Which of the crystals of space group Cmc2_1 has the wanted band gap

There are 15 crystals of space group Cmc2_1 to choose from. The target is a band gap of 3.9 eV, with a tolerance of 0.2 eV. The candidates are calculated one after another with r2SCAN+D3(BJ) in VASP.

Earlier calculations give the mean nearest-neighbour distance for every candidate. We collect them in the following table.

```json
[
  {"candidate": "ScHO2", "mean nearest-neighbour distance (Å)": 1.536},
  {"candidate": "In2Te5", "mean nearest-neighbour distance (Å)": 2.814},
  {"candidate": "HBr", "mean nearest-neighbour distance (Å)": 1.450},
  {"candidate": "In2Te3", "mean nearest-neighbour distance (Å)": 2.814},
  {"candidate": "In2S3", "mean nearest-neighbour distance (Å)": 2.480},
  {"candidate": "H2O", "mean nearest-neighbour distance (Å)": 0.996},
  {"candidate": "HCl", "mean nearest-neighbour distance (Å)": 1.301},
  {"candidate": "AlHO2", "mean nearest-neighbour distance (Å)": 1.435},
  {"candidate": "LiSi2N3", "mean nearest-neighbour distance (Å)": 1.763},
  {"candidate": "AlB2N3", "mean nearest-neighbour distance (Å)": 1.627},
  {"candidate": "ZrGeTe4", "mean nearest-neighbour distance (Å)": 2.732},
  {"candidate": "AlGaO3", "mean nearest-neighbour distance (Å)": 1.831},
  {"candidate": "GaInSeS2", "mean nearest-neighbour distance (Å)": 2.353},
  {"candidate": "Mg3TeSe2", "mean nearest-neighbour distance (Å)": 2.597},
  {"candidate": "SiP", "mean nearest-neighbour distance (Å)": 2.256}
]
```

The choice of candidate follows earlier results. For crystals of space group Cmc2_1, the band gap mostly falls as the mean nearest-neighbour distance rises.

I started with ScHO2. The calculation gives 5.0 eV. Since the value is too high, the search moves to a larger mean nearest-neighbour distance. The next candidate is AlGaO3, with 1.831 Å. It gives 3.8 eV. This crystal meets the target. No further candidates need to be checked.